The aim is to find, among 9 sheets that contain sulfur, one with a minimum direct gap of 1.68 eV, within 0.06 eV. Candidates are calculated one after the other with PBE+D3(BJ) in the unnamed code.

The table lists the mean nearest-neighbour distance of every candidate, taken from earlier calculations.

<table>
<tr><th>candidate</th><th>form</th><th>mean nearest-neighbour distance (Å)</th></tr>
<tr><td>Pt3Se4S2</td><td>single layer</td><td>2.450</td></tr>
<tr><td>Sn3Se5S</td><td>2 layers</td><td>2.681</td></tr>
<tr><td>Sb4Te3S3</td><td>2 layers</td><td>2.766</td></tr>
<tr><td>WS2</td><td>4 layers</td><td>2.408</td></tr>
<tr><td>W2MoS6</td><td>single layer</td><td>2.406</td></tr>
<tr><td>GaInTeS</td><td>turned 180°, S over Te</td><td>2.599</td></tr>
<tr><td>W4S3O5</td><td>single layer</td><td>2.126</td></tr>
<tr><td>ZrSeS</td><td>2 layers</td><td>2.601</td></tr>
<tr><td>Bi4SeS5</td><td>single layer</td><td>2.785</td></tr>
</table>

Among sheets that contain sulfur, a larger mean nearest-neighbour distance has mostly gone with a smaller minimum direct gap in earlier results. The search uses this as a guide. The search starts with GaInTeS, which gives 0.89 eV. Below target, so the next candidate is WS2, with a smaller mean nearest-neighbour distance of 2.408 Å. It gives 1.68 eV. This crystal is the one sought, and the search stops after two runs.